For TaWMo2P4 (Amm2), the task is to tune the biaxial strain in the (001) plane until the mean nearest-neighbour distance is 2.460 Å to within 0.002 Å. The calculations were done with PET-OMat-S in UPET 0.3.1. Only -1, 0, +1 and +2 % are available as settings for the runs, so intermediate values can't be checked directly.

The first setting tried is 0 %, which gives 2.470 Å. The value so far is too high. Since stretching a crystal usually moves its atoms apart, the next setting to try is −1 %, which gave 2.459 Å.

This one is inside the tolerance, which ends the search. Between the calculated settings, interpolation puts exactly 2.460 Å at around −0.91 %.